The aim was to find the biaxial strain in the (001) plane at which the mean nearest-neighbour distance of Ba2LuCu3O6 (P4/mmm) reached 2.0320 Å, within 0.0020 Å. Calculations with r2SCAN in the unnamed code were used to answer this. Runs were possible only at the following settings: -2.4, -1.6, -0.8 and 0 %.

The search began at −1.6 %, which gave 2.0430 Å. The current value was too high, and stretching a crystal usually moves its atoms apart. Accordingly, −2.4 % was chosen as the next setting. Its run gave 2.0323 Å. This met the tolerance, and no further runs were needed. In total, two runs were made.